I want the strain along [100] under uniaxial stress at which the band gap of HfGeSn2O8 (Cmm2) reaches 1.633 eV, within 0.020 eV. I calculate it with PBEsol in SIESTA. Structural relaxation was done separately, with LDA. Runs are possible at -3, -1.5, 0, +1.5 and +3 % only.

At 0 % the result is 1.842 eV. That is above the target. I cannot yet tell the direction, so I run +1.5 % as well. Result: 1.733 eV. From a straight line through the last two runs: about +2.9 %. Next run at +3 %, the closest I can use. Result: 1.629 eV. This is close enough to 1.633 eV. The search ends after three runs.

The table lists every run so far, in the order of execution.

\begin{tabular}{lr}
\hline
strain (\%) & band gap (eV) \\
\hline
0 & 1.842 \\
1.5 & 1.733 \\
3 & 1.629 \\
\hline
\end{tabular}